**Search among crystals of space group C2/m for a target bulk modulus**

A search was made among 8 crystals of space group C2/m for a bulk modulus of 149.1 GPa, within 2.0 GPa, with each candidate calculated in turn using rigid-ion Morse in LAMMPS. Previously calculated values of the mean nearest-neighbour distance for the candidates were as follows.

| candidate | mean nearest-neighbour distance (Å) |
|---|---|
| Al4GeO8 | 1.759 |
| ZnSiO3 | 1.788 |
| SiGe3O8 | 1.856 |
| TiZnO3 | 1.921 |
| Sr2ZrSnO6 | 2.159 |
| Mg4Zn3O7 | 2.096 |
| Al4SiO8 | 1.726 |
| Al4SnO8 | 1.791 |

In earlier results for crystals of space group C2/m, crystals whose mean nearest-neighbour distance was larger mostly had a lower bulk modulus. Candidates were chosen with this in mind.

1. ZnSiO3 was calculated first, and its bulk modulus was found to be 186.0 GPa.
2. As the value exceeded the target, the next candidate was TiZnO3, whose mean nearest-neighbour distance was larger at 1.921 Å. The result was 150.0 GPa.

This result identified the crystal that had been sought, after two runs.